This protocol describes a search through 13 crystals with the Heusler structure for a maximum zone-centre phonon frequency without LO shift of 340 cm⁻¹, within 8 cm⁻¹. The candidates are calculated one by one with MACE 0.3.16 at the MACE-MPA-0 level.

We already know the mean atomic mass of all candidates, as listed here.

| candidate | mean atomic mass (u) |
|---|---|
| Al2CoRu | 53.49 |
| TiTaMo2 | 105.18 |
| TiHgPt2 | 159.65 |
| TbGaCd2 | 113.37 |
| InNi2Sn | 87.73 |
| CuAu2Sn | 144.05 |
| Al2CoCu | 44.11 |
| TiAl2Co | 40.19 |
| TaNbMo2 | 116.44 |
| NaLi2Pb | 61.02 |
| MnFe2Si | 48.68 |
| NbAlOs2 | 125.09 |
| YInAu2 | 149.42 |

Among crystals with the Heusler structure, a higher mean atomic mass mostly goes with a lower maximum zone-centre phonon frequency without LO shift, as earlier results show. We use this to choose which candidate to calculate. Run 1: TaNbMo2, which gives 217 cm⁻¹. The value falls short of the target. A candidate with a lower mean atomic mass is Al2CoRu (53.49 u), and its result is 335 cm⁻¹. This crystal is therefore the one we were looking for, and the search ends after two runs.